### Setting the lattice parameter b of NaH2ClO (Cmcm) through the pressure

The task is to find the pressure at which NaH2ClO (Cmcm) has a lattice parameter b of 7.967 Å, within 0.030 Å, using PBEsol in VASP 6.6.1. Calculations are available only at the following settings: 0, 1.5, 3 and 4.5 GPa.

The first run, at 1.5 GPa, gives 8.136 Å.

Because pressure usually shortens the lattice parameters and the value so far is too high, 4.5 GPa is the setting to try next. It gives 7.786 Å.

Drawing a straight line through the last two results puts the target near 2.9 GPa. At 3 GPa, the nearest setting, the value is 7.946 Å.

The value falls inside the tolerance around the target, 7.967 Å, and the search ends.